## How to screen crystals of space group P4mm for a target static permittivity

Here we look for a crystal with a static permittivity of 18.99, within 3.00, among 8 crystals of space group P4mm. One candidate at a time is calculated with LDA using VASP. Before we start, let's look at the minimum direct gap of each candidate, as found in earlier calculations.

```
candidate  minimum direct gap (eV)
NaTi2BiO6                     2.35
CaTiO3                        2.71
Sr2HfTiO6                     2.62
MgTiO3                        3.08
CsKHI                         2.78
BaCaCl2F2                     4.76
MgHfO3                        2.24
SrTiO3                        2.15
```

Since earlier results for crystals of space group P4mm show that a larger minimum direct gap mostly comes with a lower static permittivity, the minimum direct gap gives us a hint about where to look. As a first try, SrTiO3 gives 748.62. Because the result is too high, we choose BaCaCl2F2, whose minimum direct gap of 4.76 eV is larger. Its result is 10.80. Because the result is too low, we choose MgTiO3, whose minimum direct gap of 3.08 eV is smaller. Its result is 17.12. This is the crystal we were looking for, so the search is finished.